The runs below seek the biaxial strain in the (010) plane at which AlGa4In3As8 (Pm) has a density of 5.31 g/cm³, within 0.01 g/cm³. All of them were carried out with PBEsol in VASP. The settings available for runs are -1, 0, +1 and +2 %, and each run uses exactly one of them.

A first calculation at 0 % returns 5.24 g/cm³.

The result up to here was too low. Given that stretching a crystal usually lowers its density, the appropriate next setting was -1 %, and it gave 5.31 g/cm³.

This is within the tolerance of the target, so the search ended here after two runs.